Search over biaxial strain in the (001) plane for a wanted volume per atom of ZrHf3O8 (P-4m2)

The aim of this search is to find the biaxial strain in the (001) plane at which the volume per atom of ZrHf3O8 (P-4m2) reaches 10.96 Å³, within 0.03 Å³. Each setting is checked by a calculation with PBE in VASP. The available settings are -3, -2, -1 and 0 %, and runs at any other setting are not possible.

Starting at 0 %, the workflow obtains 11.30 Å³. The latest result is too high. The next setting is taken from the side indicated by the fact that stretching a crystal usually gives it more volume, so the search proceeds to -2 %, where the value is 10.96 Å³. Since the result falls inside the tolerance, the search is complete after two runs.